# The band gap of crystals that contain oxygen and selection of a candidate with the target value

Which of 13 crystals that contain oxygen has a band gap of 2.64 eV, within 0.10 eV, was determined by calculating the band gap of the candidates one by one with SG4 in VASP. Prior to these calculations, all structures were relaxed at the HSE06 level.

For each candidate, the mean atomic mass is already known and is given in the table below.

| candidate | mean atomic mass (u) |
|---|---|
| TaGaO4 (P2/c) | 52 |
| AlAgO2 (P6_3/mmc) | 42 |
| TaNbGa2O8 (P2) | 45 |
| NbGaO4 (P2/c) | 38 |
| Ca8Bi3PO2 (Amm2) | 72 |
| Ca8Bi3SbO2 (Amm2) | 79 |
| TeO2 (P2_12_12_1) | 53 |
| Ca2SnO4 (Pbam) | 38 |
| Sr2HfTiO6 (I4/m) | 50 |
| BiVO4 (I4_1/amd) | 54 |
| Ta3NbGa4O16 (C2) | 49 |
| Ca8Bi3AsO2 (Amm2) | 75 |
| TaNb3Ga4O16 (C2) | 41 |

The choice of the next candidate was based on earlier results for crystals that contain oxygen, according to which a higher mean atomic mass is mostly accompanied by a smaller band gap.

A value of 3.38 eV was obtained for the first candidate, Ta3NbGa4O16. As the value was too high, TeO2 was taken next because of its higher mean atomic mass of 53 u. A value of 3.04 eV was obtained. Fitting a straight line to the last two results pointed to a mean atomic mass of about 58 u. Next was BiVO4, with 54 u, the nearest available. Result: 2.68 eV. This crystal is therefore the one that was sought, and the search was ended.